Finding a wanted bulk modulus among crystals that contain magnesium

We search 14 crystals that contain magnesium for a bulk modulus of 162.48 GPa within 4.00 GPa, computing one candidate at a time with MACE-MPA-0 in MACE 0.3.16. The following table shows, for each candidate, the formation energy that earlier calculations report.

```
candidate            formation energy (eV/atom)
Mg4PbBi2P2 (P4/mmm)                     -0.2046
CaMgO4 (P2_1/c)                         -1.9589
MgCuSeS (P3m1)                          -0.6996
MgZnSn2O4 (P4/mmm)                      -1.2574
Lu3MgO (Pm-3m)                          -1.2468
Mg2Zn3Se4S (R3m)                        -0.9561
MgZn2O3 (P3m1)                          -1.9713
Mg2SiSnN4 (I-4)                         -0.7799
CaMgHf2P4 (P4/mmm)                      -0.9549
Mg2GeSnN4 (Pc)                          -0.5058
Mg4Zn3O7 (C2/m)                         -2.2385
Mg6Se5S (C2/m)                          -1.2685
Mg3ZnCd2O6 (Cm)                         -2.0080
MgTiO3 (R-3)                            -3.1156
```

The choice follows a trend from earlier results for crystals that contain magnesium. Where the formation energy is higher, the bulk modulus is mostly lower.

1. Mg4PbBi2P2 comes first, with a bulk modulus of 41.67 GPa.
2. The result lies below the target. You move to a lower formation energy and pick MgTiO3 (-3.1156 eV/atom), which yields 160.78 GPa.

That matches the target of 162.48 GPa, and the search ends after two runs.